This entry identifies which of 9 crystals that contain copper has an elastic constant C12 of 133.09 GPa, within 6.00 GPa. It calculates the elastic constant C12 for one candidate at a time with PBEsol in the unnamed plane-wave code.

Each candidate already has a calculated formation energy from earlier work, listed here:

```
candidate   structure  formation energy (eV/atom)
Al4Co2CuRu     I4/mmm                      -0.545
ThCu2          P6/mmm                      -0.178
MgCuP        P6_3/mmc                      -0.416
CuPtIrRu         P3m1                       0.067
ZnCuAgSiS4        I-4                      -0.534
Cu6PtRh         P-6m2                      -0.017
Ga3CuP2Te2      P-4m2                      -0.284
AlCuAg2         I-4m2                      -0.076
CaCu2S2        I4/mmm                      -0.907
```

Among crystals that contain copper, a higher formation energy mostly goes with a higher elastic constant C12, according to earlier results. The search uses this to choose candidates.

A calculation for CuPtIrRu, the first candidate, gives an elastic constant C12 of 187.45 GPa. The value is too high, so ThCu2, with a lower formation energy of -0.178 eV/atom, comes next and gives 96.73 GPa. A straight line through the last two results reaches the target at a formation energy near -0.080 eV/atom. Nearest among those left is AlCuAg2 (-0.076 eV/atom), with a result of 144.12 GPa. The search ends without a match. The results so far and the rule that guides the search place the wanted crystal at a formation energy between -0.178 eV/atom and -0.076 eV/atom, but no untried candidate falls in that range. The closest result belongs to AlCuAg2, at 144.12 GPa.